Here the pressure is varied until the lattice parameter c of Si (Cmcm) comes to 12.72 Å, allowing 0.02 Å either way. Each run is a spline MEAM calculation in LAMMPS 22 Jul 2025. Only the following settings can be run: 0, 2, 4 and 6 GPa.

Starting at 4 GPa, the calculation gives 12.42 Å.
Here it helps to recall that pressure usually shortens the lattice parameters. The value is currently too low, so the next run uses 2 GPa and gives 12.58 Å.
From a straight line through the two most recent results, the target should be at about 0.2 GPa. The run at 0 GPa, as close as possible to that, gives 12.72 Å.
At 0 GPa the result, 12.72 Å, is close enough to 12.72 Å, so the search ends after three runs.

Below is a summary of the runs discussed so far, listed in the order they were done.

```
pressure (GPa)  c (Å)
4               12.42
2               12.58
0               12.72
```